At which biaxial strain in the (100) plane does the mean nearest-neighbour distance of LaGaAs (I-4m2) come to 2.706 Å, within 0.001 Å? Runs with PBE+D3(BJ) in CP2K 2026.2 were made to find out. Runs were possible only at the following settings: -3, -2, -1 and 0 %.

At 0 %, the first run gave 2.729 Å. So far the value had been too high. It is known that stretching a crystal usually moves its atoms apart. On that basis -1 % was chosen next, and it gave 2.721 Å.

From the last two runs, a linear estimate pointed to about -2.9 %. At -3 %, the nearest setting available, the result was 2.705 Å. With 2.705 Å at -3 %, the target was reached. In all, three runs were made.

The table below records every run in the order in which it was carried out.

| strain (%) | mean nearest-neighbour distance (Å) |
|---|---|
| 0 | 2.729 |
| -1 | 2.721 |
| -3 | 2.705 |